**Memo: which of the crystals of space group R-3m that contain nitrogen meets the wanted elastic constant C44**

The question is which of 12 crystals of space group R-3m that contain nitrogen has an elastic constant C44 of 66 GPa, within 6 GPa. I calculate the elastic constant C44 with PET-OMat-S in UPET, one candidate at a time.

I collected the formation energy of the candidates from earlier calculations in the following table.

```
candidate   formation energy (eV/atom)
Hf5CN4                           −1.67
CaCN2                            −0.98
ZnGeN2                            0.18
ZrGeN2                           −0.59
ZrNb6N7                          −1.04
MgSnN2                           −0.31
Zr2Ru3N5                         −0.47
LaScAl2N4                        −1.19
ZnSiN2                           −0.37
ZrTa2Nb2N5                       −1.10
NbMoN2                           −0.51
ZnCN2                            −0.08
```

Earlier results for crystals of space group R-3m that contain nitrogen show that those with a higher formation energy mostly have a lower elastic constant C44. This relation guides the choice among the candidates. Starting with LaScAl2N4, I obtain an elastic constant C44 of 78 GPa. Above the target, so next comes ZrTa2Nb2N5, whose formation energy is higher at −1.10 eV/atom. It gives 154 GPa. This is against the rule of thumb: ZrTa2Nb2N5 lies further from the target than before. Other factors besides formation energy play a part, so I keep searching. Since the result is above the target, I picked a crystal with a higher formation energy: ZnSiN2, at −0.37 eV/atom. It gives 24 GPa. A linear estimate from the last two results points to a formation energy near −0.61 eV/atom. The closest remaining crystal is ZrGeN2, at −0.59 eV/atom, which gives 62 GPa. This is the crystal I was looking for, so the search ends here.